Screening crystals that contain zirconium for a target formation energy

I search 12 crystals that contain zirconium for a formation energy of -1.152 eV/atom, within 0.100 eV/atom, calculating each candidate in turn with SevenNet-l3i5 in SevenNet. The table below lists the mean atomic mass of each candidate, which is already known.

```
candidate,structure,mean atomic mass (u)
Rb2Zr2O5,P4/mmm,48.2
Zr3SiO8,Pmm2,35.8
ZrHfNb2O8,C222,48.6
ZrO2,P4_2/mnm,41.1
LiScZr2O6,I-42m,33.0
ZrHf3Si2Ge2,Pm,103.5
ZrNbSiC,R3m,56.1
ZrNb3C4,R-3m,52.2
ZrTiO4,Pmn2_1,33.8
LuYZrTa,Pmm2,134.0
ZrSe2,Pca2_1,83.1
Sr2ZrPbO6,P4/mmm,57.0
```

The choice follows what earlier results show for crystals that contain zirconium, namely that the formation energy tends to rise with the mean atomic mass. For Zr3SiO8, the first candidate, the formation energy comes out as -2.952 eV/atom. Since this falls short, the next candidate should have a higher mean atomic mass. I choose ZrSe2, at 83.1 u, and get -1.194 eV/atom. This crystal meets the target, and I end the search.